# Screening crystals of space group P3m1 by elastic constant C12

Calculations with PET-OMat-S in UPET are run on one candidate at a time to find which of 13 crystals of space group P3m1 has an elastic constant C12 of 104 GPa, within 6 GPa.

Values of the mean nearest-neighbour distance for all candidates, taken from earlier calculations, appear in the following table.

```json
[
  {"candidate": "HfTiNbN3", "mean nearest-neighbour distance (Å)": 2.18},
  {"candidate": "VMoC", "mean nearest-neighbour distance (Å)": 2.06},
  {"candidate": "AlBiAsP", "mean nearest-neighbour distance (Å)": 2.54},
  {"candidate": "NbAl2Mo3N6", "mean nearest-neighbour distance (Å)": 2.09},
  {"candidate": "Fe3Co7", "mean nearest-neighbour distance (Å)": 2.47},
  {"candidate": "ScIn4SbAs5N", "mean nearest-neighbour distance (Å)": 2.56},
  {"candidate": "TiInAs2", "mean nearest-neighbour distance (Å)": 2.56},
  {"candidate": "Mn3Co2PtSb3", "mean nearest-neighbour distance (Å)": 2.52},
  {"candidate": "ZrAl2W3C2", "mean nearest-neighbour distance (Å)": 2.31},
  {"candidate": "AlNiPt", "mean nearest-neighbour distance (Å)": 2.49},
  {"candidate": "In2Ag2Bi", "mean nearest-neighbour distance (Å)": 2.95},
  {"candidate": "GaIn2AsN2", "mean nearest-neighbour distance (Å)": 2.23},
  {"candidate": "MgTiN2", "mean nearest-neighbour distance (Å)": 2.03}
]
```

For crystals of space group P3m1, earlier results show that the mean nearest-neighbour distance and the elastic constant C12 mostly move in opposite directions, with a larger mean nearest-neighbour distance usually meaning a lower elastic constant C12. This pattern guided which candidates were tried. The search starts with ScIn4SbAs5N, whose elastic constant C12 comes out at 49 GPa. The result is too low. A crystal with a smaller mean nearest-neighbour distance is chosen next, namely Fe3Co7, with 2.47 Å, and the calculation gives 95 GPa. To bring the value up, the search turns to ZrAl2W3C2, which has a smaller mean nearest-neighbour distance of 2.31 Å. Its result is 102 GPa. With this the search ended, since this crystal meets the target of 104 GPa, after three runs in total.